Among 10 crystals that contain antimony, a crystal with a maximum zone-centre phonon frequency without LO shift of 242.0 cm⁻¹, within 10.0 cm⁻¹, is sought. Each candidate is calculated in turn with PET-OMAD-S using UPET 0.3.1. The mean nearest-neighbour distance of each candidate is known from earlier calculations and is listed below.

\begin{tabular}{lrr}
\hline
candidate & structure & mean nearest-neighbour distance (Å) \\
\hline
Na3Sb & Fm-3m & 3.2265 \\
GaIn2Sb2P & P3m1 & 2.6067 \\
In3BSb4 & P-43m & 2.5147 \\
TaNbSbAs & Imm2 & 2.6507 \\
BaZrAg2Sb4 & P4mm & 2.9677 \\
Rb2NbSbO6 & Fm-3m & 2.1740 \\
ScGe2Sb3Te4Se4 & Cm & 2.7215 \\
InPt4Sb & C2/m & 2.6633 \\
PdSbS & P2\_13 & 2.5105 \\
Hf3Sb2S3 & P-62m & 2.6015 \\
\hline
\end{tabular}

As a guide, earlier data on crystals that contain antimony show that the maximum zone-centre phonon frequency without LO shift is mostly lower for those whose mean nearest-neighbour distance is larger.

1. The first candidate is In3BSb4, with a calculated maximum zone-centre phonon frequency without LO shift of 443.4 cm⁻¹.
2. With the result too high, the search turns to a larger mean nearest-neighbour distance. ScGe2Sb3Te4Se4, with 2.7215 Å, gives 242.8 cm⁻¹.

The search ends here, since this crystal meets the target within the tolerance.